The aim of this search is to find the biaxial strain in the (001) plane at which the in-plane stress of SrTiO3 (cubic perovskite) reaches 2.900 GPa, within 0.600 GPa. Each run is a PBEsol calculation in Quantum ESPRESSO. Only the settings -1.6, -0.8, +0.8 and +1.6 % can be computed.

The first run, at +1.6 %, gives 5.814 GPa.
Because more stretching needs more tensile stress, and the value so far is too high, the workflow moves to +0.8 %. This run gives 2.966 GPa.
With this result inside the tolerance, the workflow stops, having used two runs in total.